**Locating the biaxial strain in the (001) plane at which YHf2Ta (Pmm2) reaches a target mean nearest-neighbour distance**

For YHf2Ta (Pmm2), we search for the biaxial strain in the (001) plane that brings the mean nearest-neighbour distance to 3.0267 Å within 0.0030 Å. Each run is a PET-OMat-S calculation in UPET. The choice is limited to -2.4, -1.6, -0.8 and 0 %. Runs at other settings are not possible.

Our starting point is 0 %, which gives 3.0454 Å. The result so far is too high, and stretching a crystal usually moves its atoms apart. On that basis the search continues with -1.6 %, which returns 3.0073 Å. The last two points, joined by a straight line, suggest about -0.79 %. We take the nearest available setting, -0.8 %, which gives 3.0259 Å. This meets the target of 3.0267 Å within the tolerance, so no further runs are needed.

For reference, every run is collected in the following table in the order it was carried out.

| strain (%) | mean nearest-neighbour distance (Å) |
|---|---|
| 0 | 3.0454 |
| -1.6 | 3.0073 |
| -0.8 | 3.0259 |